## Looking for the right elastic constant C44 among crystals with the rock-salt structure

The search here runs through 11 crystals with the rock-salt structure, looking for an elastic constant C44 of 16.14 GPa within 1.00 GPa. Each candidate is calculated in turn with PBEsol, using VASP.

Earlier calculations already give the mean nearest-neighbour distance of each candidate, as the table shows.

| candidate | mean nearest-neighbour distance (Å) |
|---|---|
| KCl | 3.12 |
| SnC | 2.37 |
| GdAs | 2.90 |
| NaCl | 2.80 |
| NaF | 2.31 |
| InS | 2.79 |
| EuS | 2.86 |
| LiCl | 2.53 |
| MgSe | 2.72 |
| YTe | 3.04 |
| GaTe | 2.90 |

Among crystals with the rock-salt structure, a larger mean nearest-neighbour distance has mostly gone together with a lower elastic constant C44 in earlier results, and that pattern guides the search.

First up is NaCl, with a result of 11.99 GPa. Below the target, then. Next in line is MgSe, chosen for its smaller mean nearest-neighbour distance of 2.72 Å, and it gives 43.14 GPa. By a linear estimate from the last two results, the target lies near a mean nearest-neighbour distance of 2.79 Å. The closest remaining candidate is InS, at 2.79 Å, which yields 16.13 GPa. This crystal fits, and the search ends here.